At what biaxial strain in the (0001) plane does the maximum zone-centre phonon frequency without LO shift of AlGaSbAs (R3m) reach 307.99 cm⁻¹, within 0.90 cm⁻¹? This is determined by calculations with PBE in CP2K 2026.2. Runs can be carried out at the following settings only: -2, -1, 0, +1 and +2 %.

Starting at 0 %, the result is 313.50 cm⁻¹. The result exceeds the target. To find which way to go, a further run is made at +1 %, which gives 310.80 cm⁻¹. By a linear estimate from the last two runs, the target lies near +2.0 %. The closest available setting, +2 %, gives 308.44 cm⁻¹. This value meets the tolerance, and no further runs are needed.